# Exercise: the in-plane stress of W2MoSi3Ge3 (I4mm) as a function of the biaxial strain in the (001) plane

The task in this exercise is to find the biaxial strain in the (001) plane that brings the in-plane stress of W2MoSi3Ge3 (I4mm) to -9.20 GPa, to within 0.80 GPa, using PET-MAD-S 1.6 as implemented in UPET. Calculations are available only at the following settings: -2, -1, +1 and +2 %.

At +2 %, the first result is 8.01 GPa. Physics tells us that more stretching needs more tensile stress. With the current value too high, the search moves to +1 %, which gives 4.14 GPa. The linear estimate from the last two runs is about -2.4 %. Taking the nearest setting, -2 %, we find -8.77 GPa. This is within the tolerance, so the search ends.